The biaxial strain in the (100) plane is adjusted until the mean nearest-neighbour distance of Al2Ga2InSb5 (Imm2) lies within 0.002 Å of 2.679 Å. Each run uses PBE+D3(BJ) as implemented in SIESTA 5.4.2. Runs could be carried out at -2, -1, 0, +1 and +2 % and at no other setting.

The initial setting is 0 %. It gives 2.693 Å. The value obtained so far was too high. It is known that stretching a crystal usually moves its atoms apart. The next run therefore used −1 %, on the side this points to. It gave 2.678 Å. The result meets the target of 2.679 Å within the tolerance. No further run is needed, and the search ends after two runs.